For RhO2 (single layer), the task is to locate the biaxial strain in its plane that gives a minimum optical phonon frequency of 452 cm⁻¹, with a tolerance of 2 cm⁻¹. The runs are done with PBEsol in VASP. We cannot choose the setting freely, because runs are possible only at -2, -1, 0, +1 and +2 %.

We start at 0 % and obtain 461 cm⁻¹.

This value lies above the target. One run alone does not tell us in which direction to go, so we try +1 % next and obtain 452 cm⁻¹.

This agrees with the target within the tolerance, which concludes the search.